### Effect of share of In replaced by Al on the lattice parameter b of In3AsP2 (Cm)

To find the share of In replaced by Al that gives In3AsP2 (Cm) a lattice parameter b of 3.9748 Å (within 0.0200 Å), we ran a series of MACE-MPA-0 calculations in MACE. For this question, the choice is limited to 0, 33.3, 66.7, 83.3 and 100 %, since those are the only settings at which runs are possible.

A first calculation at 100 % returns 3.9283 Å.
We began at the edge of the range of settings, and the value fell short. The search can only continue on the remaining side, and the next candidate is 66.7 %, giving 4.0364 Å.
A straight line through the last two runs reaches the target at about 86 %. The nearest available setting is 83.3 %, which gives 3.9766 Å.
That result is close enough to the target, and the search ends.